Sought: a crystal, out of 13 crystals that contain indium, whose mean nearest-neighbour distance is within 0.04 Å of 2.03 Å. Method: MACE-MPA-0. Program: MACE. One candidate per run.

For all candidates the mean atomic mass is available in advance, as listed below.

| candidate | structure | mean atomic mass (u) |
|---|---|---|
| NaMn2InTe4 | I-42m | 95 |
| Lu2In3Co | P6_3/mmc | 126 |
| YSc2InN4 | I4/mmm | 44 |
| AlIn4P5 | Imm2 | 64 |
| Y3Al4InO12 | R3 | 34 |
| AlIn2N3 | Cmc2_1 | 50 |
| InNi3 | P6_3/mmc | 73 |
| InGeSbTe4 | I-4m2 | 117 |
| In3SbAs2 | P3m1 | 103 |
| Mn2GaInNi4 | R-3m | 66 |
| InAgO | Cmme | 80 |
| Al8In2SbAs4P5 | Cm | 51 |
| Al3In | Cu3Au type | 49 |

In earlier results for crystals that contain indium, mean atomic mass and mean nearest-neighbour distance mostly rise together, with a higher mean atomic mass corresponding to a larger mean nearest-neighbour distance. Candidates are chosen accordingly.

Mn2GaInNi4 is taken first. Result: 2.49 Å. Above target, so the next choice is Y3Al4InO12, with a lower mean atomic mass of 34 u. It yields 2.01 Å. This is within the tolerance of the target, so this crystal is the one sought.